## Finding the strain along [1-100] under uniaxial stress that gives Li3Cu3AsP (P3m1) a chosen volume per atom

Calculations with PBEsol, run in the unnamed plane-wave code, can tell us at which strain along [1-100] under uniaxial stress the volume per atom of Li3Cu3AsP (P3m1) comes to 13.32 Å³, within a tolerance of 0.01 Å³. It helps to keep in mind that the calculations cover just -1, 0, +1 and +2 %, and nothing beyond these settings.

Starting at 0 %, the calculation returns 13.35 Å³. It is known that stretching a crystal usually gives it more volume. Because the result obtained so far is too high, the next run uses -1 %, and it yields 13.32 Å³. This is close enough to the target of 13.32 Å³, so the search stops after two runs.